The task is to find a crystal with an effective electron mass of 0.648 mₑ, within 0.080 mₑ, among 9 crystals of three elements. Each candidate is calculated separately with PBEsol in ABINIT. Earlier calculations give the minimum direct gap of every candidate. These values are collected in the following table.

```
candidate     structure  minimum direct gap (eV)
NbInO4            P-4m2                    2.347
LiYO2          P6_3/mmc                    3.373
HfZnO3              R3c                    3.579
GaIn3P4             R3m                    0.481
Al4SbAs3          I-42m                    1.029
Y2GaN3               Cm                    1.753
P2Te2O9              Cc                    3.629
SiGeO4         P2_12_12                    3.396
TiCoBi     half-Heusler                    1.633
```

In earlier results for crystals of three elements, the minimum direct gap and the effective electron mass mostly rise together, so a larger minimum direct gap points to a larger effective electron mass. This rule informs the choice.

We begin with Al4SbAs3, which gives 0.183 mₑ.

The next candidate, Y2GaN3, has a larger minimum direct gap of 1.753 eV, since the last result was too low. It gives 0.273 mₑ.

The result falls short of the target. We therefore turn to NbInO4, whose minimum direct gap of 2.347 eV is larger. Its value is 0.690 mₑ.

The result falls within the tolerance around the target. This crystal is therefore the one looked for, found after three runs.